We look for the thickness of a film with (110) faces that gives ZnSe (zinc blende) an electron affinity of 3.59 eV, to within 0.01 eV, using HSE06@PBE in GPAW. Before these calculations, another method, r2SCAN, relaxes the crystal structures. The setup allows runs at 6, 8, 10 and 11.9 Å and at no other settings.

We start at 11.9 Å and get 3.66 eV. The value from the first run, at an end of the range, is too high. The search therefore continues on the remaining side with 10 Å, and the result is 3.58 eV. This meets the target of 3.59 eV, so no further runs are needed.